Tuning the maximum zone-centre phonon frequency without LO shift of Bi2Te3 (R-3m) through the biaxial strain in the (0001) plane

Using PBE+D3(BJ) in the unnamed code, we look for the biaxial strain in the (0001) plane that brings the maximum zone-centre phonon frequency without LO shift of Bi2Te3 (R-3m) to 136.4 cm⁻¹, within 0.6 cm⁻¹. Keep in mind, though, that runs are possible at -1.2, 0, +1.2 and +2.4 % and nowhere in between.

The first run is at 0 %, and it comes out at 140.6 cm⁻¹. That is too high, and from a single run we can't tell which way to move, so the second run goes at −1.2 %. It gives 143.7 cm⁻¹. A straight line through the last two runs reaches the target at about +1.6 %. The nearest setting we can use is +1.2 %, and it gives 137.5 cm⁻¹. That moved the right way but not far enough, so we go further, to +2.4 %, and get 134.4 cm⁻¹. The target of 136.4 cm⁻¹ lies between the results for the neighbouring settings +1.2 % and +2.4 %, and since there is nothing available between them and neither result is within the tolerance, no setting meets the target. The closest is +1.2 %, with 137.5 cm⁻¹. A straight line between the two would hit the target at about +1.6 %.